Using PBE in the unnamed code, we determined the biaxial strain in the (100) plane required for the minimum direct gap of RbK5S6 (Amm2) to equal 1.69 eV within 0.01 eV. Runs are available at -4.5, -3, -1.5 and 0 % and at no other settings.

We began at 0 %, which yielded 1.73 eV. An extreme setting was used for the first run, and its value exceeded the target. The remaining candidates therefore all lay to one side of it. Moving to −1.5 % gave 1.67 eV. Although the target of 1.69 eV is bracketed by the results for −1.5 % and 0 %, two neighbouring settings, neither lies within the tolerance, so the search stops without a match. The closest result is 1.67 eV, obtained with −1.5 %. Interpolating linearly, the target would be reached at roughly −1.0 %.